Using SevenNet-0 in SevenNet 0.13.0, I calculate the surface energy of 9 films with (001) faces that contain ruthenium one at a time until one reaches 2.180 J/m² within 0.060 J/m². Earlier calculations provide the mean nearest-neighbour distance for all candidates, as follows.

```
candidate      crystal structure    film  mean nearest-neighbour distance (Å)
RuGe(001)                  P2_13   4.8 Å                                 2.43
NiRuSiGe(001)             P2_1/m  12.9 Å                                 2.36
ZrRuP(001)                  Pnma  10.9 Å                                 2.48
RhRu(001)                   C2/m  12.3 Å                                 2.61
RuTe2(001)                  Pa-3   9.6 Å                                 2.60
Fe2Ru(001)                  Fmmm   6.2 Å                                 2.54
RuS2(001)                   Pa-3   8.4 Å                                 2.23
RhRu2(001)                  C2/m   6.1 Å                                 2.53
RuSi(001)                  P2_13   7.0 Å                                 2.38
```

Earlier results for films with (001) faces that contain ruthenium show that those with a larger mean nearest-neighbour distance mostly have a higher surface energy. I use this to choose the next candidate. The first candidate is RuGe(001), with a surface energy of 1.008 J/m². That is too low, so I take a crystal with a larger mean nearest-neighbour distance next: RuTe2(001), whose mean nearest-neighbour distance is 2.60 Å. It gives 0.598 J/m². The rule of thumb fails for RuTe2(001): its result is further from the target. So the mean nearest-neighbour distance does not settle it, and I keep searching. Since the target is undershot, the next candidate is RhRu(001), whose mean nearest-neighbour distance is larger at 2.61 Å, and it returns 2.198 J/m². This is the crystal I was looking for, so the search ends here.